The biaxial strain in the (0001) plane at which TaNb5N6 (P-62m) attains a given in-plane stress

The question is at which biaxial strain in the (0001) plane the in-plane stress of TaNb5N6 (P-62m) reaches 5.490 GPa, within 1.000 GPa. Calculations with LDA in VASP 6.6.1 answer it. No settings other than -1.6, -0.8, +0.8 and +1.6 % were accessible to the calculations.

The first run, at -1.6 %, gives -12.926 GPa. It is known that more stretching needs more tensile stress. As the current value is too low, the next run uses -0.8 % and gives -6.232 GPa. A straight line through the last two runs reaches the target at about +0.60 %. The nearest available setting, +0.8 %, gives 5.827 GPa. This is close enough to the target, and three runs suffice.

The runs described above are listed below in the order in which they were made.

```
strain (%)  in-plane stress (GPa)
-1.6                      -12.926
-0.8                       -6.232
0.8                         5.827
```